**A crystal with a set density of states near the Fermi level, chosen from films that contain titanium**

Among 10 films that contain titanium, the aim is to find a crystal with a density of states near the Fermi level of 0.775 states/eV per atom, within 0.030 states/eV per atom. The calculations use PBE in GPAW and treat one candidate at a time.

Earlier calculations give the following mean nearest-neighbour distance for each of the candidates.

```
candidate        crystal structure                     film  mean nearest-neighbour distance (Å)
TiVO4(100)                   I-4m2                    7.5 Å                                1.838
TiW4(100)                     C2/m                   19.4 Å                                2.671
TiWO4(100)                   I-4m2                    7.9 Å                                1.897
TiTa4WC6(010)                 C2/m                    9.4 Å                                2.144
TiSi2(001)                    Cmcm                    8.9 Å                                2.482
Ti2Sb(001)                       –  12 Å, Sb at the surface                                2.902
Ti3Al10Ga2(100)                  –  11 Å, Ga at the surface                                2.734
Ti2AlGa(110)                  Pmmm                    9.3 Å                                2.778
Ti2NbN3(001)                I4/mmm                   12.9 Å                                2.092
TiMoSi4(110)                  F222                    4.1 Å                                2.442
```

For films that contain titanium, earlier results indicate that the mean nearest-neighbour distance and the density of states near the Fermi level tend to rise together: a larger mean nearest-neighbour distance mostly means a higher density of states near the Fermi level. The choice of candidates follows this.

The first candidate is TiVO4(100), and its density of states near the Fermi level comes out as 0.351 states/eV per atom. This is below the target, and TiMoSi4(110) is chosen next for its larger mean nearest-neighbour distance of 2.442 Å. It yields 0.499 states/eV per atom. The result is too low. Turning to a larger mean nearest-neighbour distance, the next candidate is Ti2AlGa(110) (2.778 Å), which gives 1.134 states/eV per atom. According to a straight line through the last two results, a mean nearest-neighbour distance of about 2.588 Å should meet the target. The closest of the remaining crystals is TiW4(100), with 2.671 Å, which gives 0.780 states/eV per atom. This crystal is the one that was looked for, and the search ends after four runs.